## Finding the biaxial strain in the plane normal to [111] that gives CsPbCl3 (cubic perovskite) a chosen volume per atom

We want to find the biaxial strain in the plane normal to [111] at which CsPbCl3 (cubic perovskite) has a volume per atom of 35.79 Å³, give or take 0.02 Å³. To find it, we run PBEsol calculations in the unnamed plane-wave code. The available settings are limited to 0, +0.5, +1, +1.5 and +2 %.

The first run, at 0 %, gives 35.48 Å³. Our current value is too low, and stretching a crystal usually gives it more volume. The search therefore moves to +0.5 %, which gives 35.58 Å³. From a straight line through the previous two runs, the estimate is about +1.55 %. The next run is at +1.5 %, as near to it as we can get, giving 35.79 Å³. This lies within the tolerance around the target of 35.79 Å³, and the search stops after three runs.